## Protocol: the biaxial strain in the (001) plane needed for a target elastic constant C13 of GaB2PN2 (I-4m2)

Using Quantum ESPRESSO with PBEsol, I determine at which biaxial strain in the (001) plane the elastic constant C13 of GaB2PN2 (I-4m2) is 129 GPa, to within 1 GPa. The set of settings I can compute is fixed to 0, +1.2, +2.4 and +3.6 %, and no other setting can be checked.

I begin with a run at 0 % and obtain 135 GPa. The first run, at the extreme end of the available settings, gave a result that was too high, so only the settings on one side of it remain. I continue with +2.4 %, which gives 122 GPa.

I estimate the target at about +1.1 % with a straight line through the previous two runs. Running at +1.2 %, the nearest setting, I obtain 129 GPa. With this the target is met, and I close the search after three runs.